### Finding the biaxial strain in the (0001) plane that gives BN (P-6m2) a target minimum direct gap

The goal is a minimum direct gap of 4.279 eV, within 0.020 eV, for BN (P-6m2), and the setting we vary is the biaxial strain in the (0001) plane. All runs use rev-vdW-DF2 in VASP 6.6.1. The settings open to us are -1, 0, +1 and +2 %, and no runs are possible in between.

The search begins at 0 %, where the value is 4.409 eV. Since the value is too high and one point alone gives no direction, we try +2 % next, which yields 4.245 eV. The target falls between the values at 0 % and +2 %. A run at +1 %, in between, yields 4.327 eV. No available setting gives a result within the tolerance. The target, 4.279 eV, falls between what +1 % and +2 % produce, and these two are neighbours in the range. Of them, +2 % comes closest at 4.245 eV. Interpolating linearly between the two results puts the target at roughly +1.6 %.